## Selection of a crystal with a target density from crystals that contain niobium

Among 16 crystals that contain niobium, a crystal is sought whose density equals 6.72 g/cm³ to within 0.20 g/cm³. Candidates are calculated one after the other with r2SCAN in VASP 6.6.1. The following table gives the mean atomic mass of every candidate, which is known in advance.

```json
[
  {"candidate": "NbSi3C4", "structure": "P3m1", "mean atomic mass (u)": 28},
  {"candidate": "NbMo2Si5Ge", "structure": "Cm", "mean atomic mass (u)": 55},
  {"candidate": "YNbO4", "structure": "Imm2", "mean atomic mass (u)": 41},
  {"candidate": "NbAg3Te3Se", "structure": "R3m", "mean atomic mass (u)": 110},
  {"candidate": "TaNb5P6", "structure": "P-6", "mean atomic mass (u)": 69},
  {"candidate": "Nb2SnO6", "structure": "P-3m1", "mean atomic mass (u)": 45},
  {"candidate": "TiNbAl6", "structure": "C2/m", "mean atomic mass (u)": 38},
  {"candidate": "NaNbO3", "structure": "R3m", "mean atomic mass (u)": 33},
  {"candidate": "HfTiNb2N4", "structure": "P2/m", "mean atomic mass (u)": 59},
  {"candidate": "NbV3W2C3", "structure": "R3", "mean atomic mass (u)": 72},
  {"candidate": "TiTaNbSi3", "structure": "I4mm", "mean atomic mass (u)": 68},
  {"candidate": "NbCu5", "structure": "P6_322", "mean atomic mass (u)": 68},
  {"candidate": "Nb2V2CN3", "structure": "Imm2", "mean atomic mass (u)": 43},
  {"candidate": "AgNbO3", "structure": "C2/m", "mean atomic mass (u)": 50},
  {"candidate": "TaNb2N3", "structure": "Pmn2_1", "mean atomic mass (u)": 68},
  {"candidate": "NbAlC", "structure": "P4/nmm", "mean atomic mass (u)": 44}
]
```

The choice is guided by earlier results for crystals that contain niobium, in which those with a higher mean atomic mass mostly also have a higher density.

1. The search begins with AgNbO3, which gives 5.81 g/cm³.
2. As the value falls short of the target, the next candidate is chosen with a higher mean atomic mass. This is HfTiNb2N4 (59 u), which yields 9.12 g/cm³.
3. A straight line through the last two results puts the target at a mean atomic mass of about 52 u. Of those left, NbMo2Si5Ge comes nearest (55 u), and it gives 6.54 g/cm³.

The result matches the target of 6.72 g/cm³, so this is the crystal that was looked for.